Here the task is to find, among 11 crystals of two elements, a crystal whose maximum zone-centre phonon frequency without LO shift is 208.25 cm⁻¹, with a tolerance of 20.00 cm⁻¹. Each candidate is calculated separately with PBE+D3(BJ), running VASP 6.6.1. Earlier calculations give me the volume per atom for each candidate, as follows.

```
candidate    structure  volume per atom (Å³)
SbI3               R-3                 40.36
SbBr3              R-3                 33.69
CuBr            P4/nmm                 21.00
NiO2             P-3m1                 10.07
SnSe2        CdI2 type                 25.60
PbO             P4/nmm                 20.23
HgI2          P4_2/nmc                 40.19
V2O5              Pmmn                 12.86
InP        zinc blende                 25.58
SbCl3              R-3                 32.14
InTe          P6_3/mmc                 35.42
```

I rely on a pattern seen earlier for crystals of two elements: those with a larger volume per atom mostly show a lower maximum zone-centre phonon frequency without LO shift.

1. My first choice is V2O5, with a result of 1036.45 cm⁻¹.
2. Too high, then. I move to HgI2, whose volume per atom is larger at 40.19 Å³, and get 132.89 cm⁻¹.
3. Too low, then. I move to InTe, whose volume per atom is smaller at 35.42 Å³, and get 202.29 cm⁻¹.

That meets the target 208.25 cm⁻¹ within the tolerance, so the search ends with this crystal.